Choosing from crystals that contain molybdenum on the basis of formation energy

Among 15 crystals that contain molybdenum, one is sought whose formation energy lies within 0.10 eV/atom of -1.98 eV/atom. The formation energy is obtained candidate by candidate from PBEsol calculations in VASP 6.6.1.

Values of the mean nearest-neighbour distance from earlier calculations are given for each candidate in the table below.

```
candidate    structure  mean nearest-neighbour distance (Å)
ZrMoO5              Pm                                1.880
TaMo3             Cmmm                                2.704
Ti3MoN2             Pc                                2.038
Ta2MoN3            P-6                                2.062
Pd5Mo            P-62m                                2.719
Hf3Mo3CN5         P2/m                                2.142
Ba2VMoO6        P4/mmm                                2.134
WMoC               R3m                                2.109
NbVWMoO10         Pmm2                                1.772
InMo3            Fm-3m                                2.771
Ni4WMo            C2/m                                2.522
CrMoC2        P6_3/mmc                                2.075
HfMoN           Pmn2_1                                2.124
Ti3Mo3Si2C4       P3m1                                2.188
NaLiMoSnO6          R3                                1.977
```

In earlier results for crystals that contain molybdenum, those with a larger mean nearest-neighbour distance have mostly shown a higher formation energy. The search makes use of this.

The first candidate is Ti3MoN2, with a formation energy of -1.24 eV/atom.

The result exceeds the target. The next candidate is therefore NbVWMoO10, whose mean nearest-neighbour distance is smaller at 1.772 Å, and it yields -2.27 eV/atom.

Drawing a straight line through the two latest results gives a mean nearest-neighbour distance of roughly 1.847 Å. ZrMoO5, with 1.880 Å, is nearest among those remaining and returns -2.56 eV/atom.

Against expectation, the result for ZrMoO5 is further off, and the mean nearest-neighbour distance alone cannot be relied upon. With the result below the target, NaLiMoSnO6 follows, having a mean nearest-neighbour distance of 1.977 Å, which is larger. Its result is -1.94 eV/atom.

As the value meets the target of -1.98 eV/atom within the tolerance, the search ends with this crystal.